This section determines the biaxial strain in the (0001) plane at which the density of MgGaInO4 (R3m) reaches 5.454 g/cm³, within 0.009 g/cm³, using PBEsol calculations in Quantum ESPRESSO 7.5. Runs can be carried out at -1.6, -0.8, 0, +0.8 and +1.6 %, and at no other setting.

Starting at -0.8 %, the calculation returns 5.600 g/cm³.
Physical reasoning fixes the next step. The present value is too high, and stretching a crystal usually lowers its density, so the search continues with 0 %, giving 5.553 g/cm³.
A straight line through the last two runs reaches the target at about +1.69 %. The nearest available setting is +1.6 %, which gives 5.458 g/cm³.
This satisfies the tolerance, which concludes the search.